The task: find, among 9 crystals with the wurtzite structure, a crystal whose minimum direct gap is 1.535 eV, within 0.200 eV. Each candidate gets its own r2SCAN+SOC calculation in the unnamed code. The table lists the mean nearest-neighbour distance of every candidate, taken from earlier calculations.

| candidate | mean nearest-neighbour distance (Å) |
|---|---|
| CdTe | 2.839 |
| CdS | 2.543 |
| AcN | 2.536 |
| AlN | 1.888 |
| GeC | 1.974 |
| GaN | 1.946 |
| LaN | 2.444 |
| BN | 1.561 |
| CdSe | 2.655 |

Earlier results on crystals with the wurtzite structure point to a trend: where the mean nearest-neighbour distance is larger, the minimum direct gap is mostly smaller. This trend guides the choice. We begin the search with CdTe and obtain 0.950 eV. That is too low, so we turn to a crystal with a smaller mean nearest-neighbour distance: CdSe, with 2.655 Å. It gives 0.992 eV. We need a higher value, so we choose CdS, with a smaller mean nearest-neighbour distance of 2.543 Å. Its result is 1.621 eV. This is the crystal we are looking for, so the search stops here.